**Determination of the pressure that yields a target elastic constant C12 in Te (P3_121)**

We determine the pressure at which the elastic constant C12 of Te (P3_121) reaches 5.06 GPa to within 0.40 GPa, using r2SCAN calculations performed with VASP. In the present work, only the settings 0, 0.5, 1, 1.5 and 2 GPa were accessible to calculation.

An initial calculation at 2 GPa yields 13.59 GPa. A result that is too high at the outermost setting leaves only one direction open. The subsequent run therefore used 1.5 GPa, for which the value was 11.71 GPa. A straight line through the last two runs reaches the target at approximately -0.27 GPa. The nearest available setting, 0 GPa, gives 5.34 GPa. This value lies within the tolerance, and the search therefore ends after three runs.